We look for the share of Si replaced by Ga that brings the lattice parameter a of HfTiSi4 (Amm2) to 3.652 Å, allowing a tolerance of 0.002 Å. The calculations use PBE in VASP 6.6.1. Calculations are available only at 0, 5, 12.5 and 25 %, so the answer has to be one of these settings.

A first calculation at 12.5 % yields 3.634 Å. The value is below the target. With only one point we cannot tell the direction, so we try 5 % as well, which gives 3.621 Å. A straight line through the last two runs reaches the target at about 22.9 %. The nearest available setting is 25 %, which gives 3.652 Å. The run at 25 % gives 3.652 Å and so meets the target. In total we needed three runs.